CsPbBrCl2 (P4/mmm): volume per atom against strain along [001] under uniaxial stress

Search for the strain along [001] under uniaxial stress that brings the volume per atom of CsPbBrCl2 (P4/mmm) to 38.524 Å³, within 0.030 Å³, using PET-MAD-S 1.6 calculations in UPET 0.3.1. Calculations are limited to the settings 0, +0.75, +1.5 and +2.25 %.

Began at 0 % and got 38.322 Å³.
+0.75 % next, because the value is too low and stretching a crystal usually gives it more volume. Result: 38.537 Å³.
Inside the tolerance, so search finished. Total: two runs.